Using VASP with r2SCAN, we search for the biaxial strain in the (100) plane at which Ca5Ga2As6 (Pbam) has a volume per atom of 23.5 Å³, to within 0.1 Å³. Runs can be done at -2.4, -1.2, 0, +1.2 and +2.4 %, but not at any setting in between or beyond.

The search begins at 0 %, with a result of 24.0 Å³. The value we have is too high, and we know that stretching a crystal usually gives it more volume. That points us to -1.2 %. This run gives 23.5 Å³. That falls close enough to 23.5 Å³, and the search is done.